The goal is a mean nearest-neighbour distance of 2.458 Å for Ga3AlAs4 (I-42m), within 0.001 Å. We look for the biaxial strain in the (100) plane that gives it. The runs use r2SCAN in GPAW. Nothing between the listed points is computed. The available settings are 0, +0.5, +1 and +1.5 %.

We start at +1.5 %. The result is 2.471 Å. The value came out too high. What we know is that stretching a crystal usually moves its atoms apart. So +0.5 % is the sensible next step. It gives 2.462 Å. The last two runs define a straight line. That line reaches the target around +0.06 %. So we go to 0 %, which gives 2.458 Å. This is close enough to 2.458 Å. We are done, after three runs.